This brief looks for the biaxial strain in the (001) plane at which AlSb (zinc blende) has a band gap of 1.046 eV, to within 0.030 eV. The calculations use PBE and are run with GPAW. The structures used here come from an earlier relaxation with PBEsol. For reference, the available settings are 0, +1.5, +3 and +4.5 %, and no others.

A first run is made at 0 %. The result is 1.267 eV.

A value above the target at the outermost setting leaves settings on one side only. The next, +1.5 %, yields 1.056 eV.

With this, the target of 1.046 eV is reached within the tolerance, and no further runs are needed.